# Adjusting biaxial strain in the (001) plane to reach a chosen in-plane stress in CrFeNi2 (Pmmm)

I wanted to find the biaxial strain in the (001) plane at which the in-plane stress of CrFeNi2 (Pmmm) reaches 5.21 GPa, within 0.60 GPa, using SevenNet-l3i5 calculations in SevenNet 0.13.0. In this setup, runs are possible only at -1.6, -0.8, +0.8 and +1.6 %.

Starting point: -0.8 %, result -2.78 GPa.
The last value was too low. Because more stretching needs more tensile stress, I chose +0.8 % for the next run, and it gave 2.81 GPa.
A straight line through the last two runs reaches the target at about +1.49 %. The nearest available setting is +1.6 %, which gave 5.62 GPa.
The result lies within the tolerance of the target, so no further runs are needed.